Target: a mean nearest-neighbour distance of 2.3844 Å for Al3AsP2 (Imm2), within 0.0004 Å. I vary the strain along [001] under uniaxial stress and calculate with PBEsol, using VASP. Only -1, 0, +1 and +2 % can be computed, so I stay with those.

At 0 % the result is 2.3818 Å. Current result: too low. Because stretching a crystal usually moves its atoms apart, the next setting is +1 %. It gives 2.3846 Å. This is close enough to 2.3844 Å. The search ends after two runs. Between the runs, the exact target of 2.3844 Å would lie at about +0.93 %.